### Crystals that contain iridium: selection by mean nearest-neighbour distance

The question addressed was which of 12 crystals that contain iridium would have a mean nearest-neighbour distance of 2.615 Å with a tolerance of 0.020 Å. Calculations with MACE-MPA-0 in MACE were performed on one candidate at a time. For all candidates, the mean atomic mass was available beforehand. The values are listed below.

| candidate | mean atomic mass (u) |
|---|---|
| NaSr3IrO6 (R-3c) | 52.19 |
| Cu6PtIr (P-6m2) | 96.07 |
| Ti2Co3Ir3 (R-3m) | 106.15 |
| CuPdIr4 (P4/mmm) | 156.47 |
| CuAgPtIr (P3m1) | 139.68 |
| AlCo2Ir (Immm) | 84.27 |
| V3Ir (Pm-3n) | 86.26 |
| NbIr3 (Cu3Au type) | 167.39 |
| Ni5Pd2IrSi8 (Cm) | 57.70 |
| Ir3Mo (Cu3Au type) | 168.15 |
| ScNbIr6B (F-43m) | 144.67 |
| NbAl5Ir2 (I4/mmm) | 76.53 |

Earlier results for crystals that contain iridium showed that those with a higher mean atomic mass mostly had a larger mean nearest-neighbour distance, and this guided the choice of candidates. Ni5Pd2IrSi8 was calculated first, and its mean nearest-neighbour distance was found to be 2.329 Å. As the value fell short of the target, the next candidate was CuAgPtIr, whose mean atomic mass was higher at 139.68 u. The result was 2.711 Å. A linear estimate based on the last two results gave a mean atomic mass of about 119.08 u. The candidate Ti2Co3Ir3, with 106.15 u, was closest and resulted in 2.643 Å. By a linear estimate from the two latest results, the target corresponds to a mean atomic mass of about 92.34 u. The closest remaining candidate, Cu6PtIr at 96.07 u, yielded 2.603 Å. This crystal matched the target of 2.615 Å, and the search ended after four runs.